# The uniaxial stress of ZnWO4 (P2/c) as a function of strain along [100] under uniaxial stress

The aim here is to find the strain along [100] under uniaxial stress at which the uniaxial stress of ZnWO4 (P2/c) reaches -1.13 GPa, within 0.20 GPa. The calculations use MACE-MPA-0 in MACE 0.3.16. The settings available for the runs were -1.5, -0.75, +0.75 and +1.5 %, and no others.

At +1.5 %, the first calculation gives 1.98 GPa.

The value so far is too high. Since more stretching needs more tensile stress, the next setting should lie on the side that corrects this, so we try +0.75 %, which gives 1.00 GPa.

A linear estimate from the last two runs puts the target near -0.88 %, so we run at -0.75 %, the closest setting available, and get -1.05 GPa.

That is close enough to the target of -1.13 GPa, and the search stops after three runs.